The question is which biaxial strain in the (010) plane brings the mean nearest-neighbour distance of CaH2 (Pnma) to 2.252 Å, within 0.002 Å. It is answered with PBE+D3(BJ) in SIESTA 5.4.2. Values are available at -2.4, -1.6, -0.8 and 0 %. Other settings have no entries.

First run: at 0 %, 2.261 Å. The last value was too high. It is known that stretching a crystal usually moves its atoms apart. The next run therefore uses −1.6 %, and the result is 2.241 Å. By a straight line through the last two points, the target lies at about −0.72 %. Nearest setting: −0.8 %. Result: 2.252 Å. This matches the target of 2.252 Å within the tolerance. The search stops after three runs.

The runs are listed here in the order they were made.

```
strain (%)	mean nearest-neighbour distance (Å)
0	2.261
-1.6	2.241
-0.8	2.252
```